## Minimum optical phonon frequency across crystals of space group Pm: search for a target value

We search 9 crystals of space group Pm for a minimum optical phonon frequency of 100.75 cm⁻¹, within 2.00 cm⁻¹, running PET-OMat-S in UPET on a single candidate at each step. The table below collects the bulk modulus of the candidates from earlier calculations.

```
candidate    bulk modulus (GPa)
Hf2SiGeO8                 219.6
CoNi2Si2Ge                167.3
CuAg3Pd2Sn2               101.2
ZrHfCN                    234.5
ScAlIn2N4                 136.1
Ti4CoPt3Si8               134.6
In4Sb2AsP                  43.7
Hf2Ti2VSi3                139.4
TiNiSiGe                  126.2
```

Earlier results for crystals of space group Pm show that those with a higher bulk modulus mostly have a higher minimum optical phonon frequency. This guides the choice of the next candidate.

We start with In4Sb2AsP, which gives 39.19 cm⁻¹. Too low, so we turn to CoNi2Si2Ge, whose bulk modulus of 167.3 GPa is higher. It gives 117.78 cm⁻¹. From a straight line through the two latest points, the target lies at a bulk modulus of about 140.5 GPa. Among the rest, Hf2Ti2VSi3 with 139.4 GPa is closest. It returns 101.43 cm⁻¹. That identifies the crystal in question, which ends the search after three runs.